The target is a transverse speed of sound of 1.991 km/s, within 0.100 km/s. There are 12 crystals of space group Cmmm to choose from. Each is calculated in turn with PET-OMat-S in UPET. Earlier calculations give the mean nearest-neighbour distance of each candidate. The table lists these values.

```
candidate   mean nearest-neighbour distance (Å)
SnPb3Te4                                   3.25
Ir2RuWO8                                   1.98
HfTaCo4Si4                                 2.35
ZrNiH2                                     1.98
VW2MoSi8                                   2.60
TaW5                                       2.75
Y2MgNiAg                                   2.81
Al3PtRu2                                   2.59
AlIn3Pd2                                   2.68
CrWSi4                                     2.54
CrCu5                                      2.56
ZrCr3N4                                    2.10
```

Among crystals of space group Cmmm, a larger mean nearest-neighbour distance mostly goes with a lower transverse speed of sound. This follows from earlier results and guides the search.

The first candidate is SnPb3Te4. Its transverse speed of sound comes out at 1.578 km/s. The value falls short of the target. Y2MgNiAg, whose mean nearest-neighbour distance is smaller at 2.81 Å, is calculated next. It gives 1.974 km/s. The result is close enough to the target of 1.991 km/s. This crystal is the answer, found after two runs.